## A prescribed volume per atom for Li2BiSbS4 (Pmma) and the pressure required to reach it

It is asked at which pressure the volume per atom of Li2BiSbS4 (Pmma) reaches 20.798 Å³, within 0.030 Å³. The question is answered by calculations with PBE in VASP. The settings open to calculation are restricted to 0, 0.5, 1 and 1.5 GPa.

At 1 GPa, the first run yields 20.730 Å³.

The value obtained so far is too low. Since pressure lowers the volume per atom, the next run is made at 0.5 GPa, which gives 20.894 Å³. Neither 0.5 GPa nor 1 GPa gives a result within the tolerance, even though these two neighbouring settings bracket the target of 20.798 Å³. The closer of the two is 1 GPa, with 20.730 Å³. By linear interpolation, the target would be met at about 0.79 GPa.